To find the biaxial strain in the (001) plane at which Ni5Pd3 (I4/mmm) has a volume per atom of 12.56 Å³ (within 0.01 Å³), I ran a series of MEAM calculations with LAMMPS 22 Jul 2025. Only -1, -0.5, 0, +0.5 and +1 % are available as settings for the runs.

The search begins at 0 %, which gives 12.65 Å³.

Because stretching a crystal usually gives it more volume, a result that is too high points toward -0.5 %. Running that setting gives 12.61 Å³.

A straight line through the last two runs reaches the target at about -1.12 %. The nearest available setting is -1 %, which gives 12.56 Å³.

That is within the tolerance of the target, so the search stops here.

To keep track of everything, I have put all the runs in one table, in the order they were done.

| strain (%) | volume per atom (Å³) |
|---|---|
| 0 | 12.65 |
| -0.5 | 12.61 |
| -1 | 12.56 |